# Finding the strain along [1-100] under uniaxial stress that gives SiGe (wurtzite) a set transverse strain

We want to find the strain along [1-100] under uniaxial stress at which the transverse strain of SiGe (wurtzite) reaches 0.318 %, within 0.050 %. We answer this with calculations using Tersoff in LAMMPS. Only the following settings are possible for the runs: -2, -1, +1 and +2 %.

We start at +2 %. The result is -0.422 %. It is known that a crystal that is stretched in one direction usually shrinks across it. The current value is too low, so the next setting was +1 %. This run gave -0.217 %.

From the last two runs, a straight line puts the target near -1.6 %. We use -2 %, which is nearest. This gives 0.460 %. We draw a straight line through the last two results. It meets the target at about -1.4 %. So we run at -1 %, the closest available setting, and get 0.224 %. -2 % and -1 % are neighbouring settings. Their results enclose the target of 0.318 %. Still, both miss the tolerance. The nearer result is for -1 %, at 0.224 %. A straight line between them meets the target at about -1.4 %.